Which of 11 lead-doped crystals has a substitution energy of 4.305 eV within 0.300 eV? Candidates are calculated one at a time with PBEsol in VASP.

For each candidate, distance to the site's neighbours is already available from earlier calculations:

| candidate | crystal structure | defect | mean distance to neighbours (Å) |
|---|---|---|---|
| YGaN2 | P-4m2 | Pb-doped, cell of 32 atoms | 2.24 |
| KInTe2 | I4/mcm | Pb-doped, cell of 32 atoms | 3.00 |
| PdPtGe | Amm2 | Pb-doped, cell of 27 atoms | 2.71 |
| Al2In3AsP4 | Cm | Pb-doped, cell of 30 atoms | 2.71 |
| AlGaO3 | R3c | Pb-doped, cell of 40 atoms | 2.24 |
| Ti2Nb2CN3 | I4/mmm | Pb-doped, cell of 32 atoms | 2.27 |
| Mg2Hg | Pnma | Pb-doped, cell of 24 atoms | 3.09 |
| ThNi2Ge2 | I4/mmm | Pb-doped, +0.75% biaxial strain in the (001) plane, cell of 25 atoms | 2.65 |
| YCuO2 | R-3m | Pb-doped, cell of 28 atoms | 2.34 |
| HfTi2TaSi8 | Pm | Pb-doped, cell of 24 atoms | 2.88 |
| BaCuSi2P3 | P2_1/m | Pb-doped, cell of 28 atoms | 2.63 |

Earlier results for lead-doped crystals show that a larger distance to the site's neighbours mostly goes with a lower substitution energy. This guides the choice among lead-doped crystals.

The first candidate is Pb-doped PdPtGe, with a substitution energy of 2.058 eV.

Since the value falls short of the target, Pb-doped YCuO2 is chosen next for its smaller distance to the site's neighbours of 2.34 Å. Result: 1.080 eV.

Against the rule of thumb, Pb-doped YCuO2 moved the result away from the target. The distance to the site's neighbours does not determine the outcome alone. The search goes on. To raise the value, a crystal with a smaller distance to the site's neighbours is taken: Pb-doped YGaN2, at 2.24 Å. Its result is 4.478 eV.

This crystal is the one sought. The search is complete.